Finding the biaxial strain in the (11-20) plane that gives YRu3Si2 (P6/mmm) a target density

Which biaxial strain in the (11-20) plane brings the density of YRu3Si2 (P6/mmm) to 7.938 g/cm³, within 0.006 g/cm³? The answer is sought with PBEsol in VASP 6.6.1. Calculations are available only at the following settings: -1.5, -1, -0.5 and 0 %.

At 0 %, the result is 7.894 g/cm³. So far the result is too low. It is known that stretching a crystal usually lowers its density. The search therefore continues with -1 % and obtains 7.977 g/cm³. From the last two runs, a linear estimate gives about -0.53 %. The closest available setting, -0.5 %, yields 7.934 g/cm³. That falls within the tolerance, which ends the search. It took three runs in total.

The following table summarises each of these runs in the order in which they were made.

| strain (%) | density (g/cm³) |
|---|---|
| 0 | 7.894 |
| -1 | 7.977 |
| -0.5 | 7.934 |